Target: a mean nearest-neighbour distance of 2.3503 Å for ZnS (wurtzite), within 0.0010 Å. Variable: strain along [0001] under uniaxial stress. Method: PBE in GPAW. The available settings are limited to -3, -2, -1 and 0 %.

At 0 % the result is 2.3555 Å. The value is too high. Since stretching a crystal usually moves its atoms apart, the next setting is −2 %, which gives 2.3411 Å.

The last two runs, joined by a straight line, put the target near −0.7 %. The run at −1 %, the closest setting available, gives 2.3499 Å. The target is 2.3503 Å, and this result is within tolerance. The search ends after three runs.

Runs, in order of execution:

| strain (%) | mean nearest-neighbour distance (Å) |
|---|---|
| 0 | 2.3555 |
| −2 | 2.3411 |
| −1 | 2.3499 |